For NiCu3 (R-3m), the biaxial strain in the (0001) plane giving a Fermi velocity of 5.35 ×10⁵ m/s within 0.01 ×10⁵ m/s is sought through PBEsol calculations in VASP. The accessible settings are limited to -2, -1, 0, +1 and +2 %.

At -2 %, the initial calculation yields 5.64 ×10⁵ m/s. Here the first setting, taken from one end of the range, gave too high a result. Consequently, the search moves to 0 %, which gives 5.48 ×10⁵ m/s. From a straight line through the two latest results, the target lies near +1.6 %. We use +2 %, the closest setting, and obtain 5.35 ×10⁵ m/s. This value is within the tolerance, and the search stops here after three runs.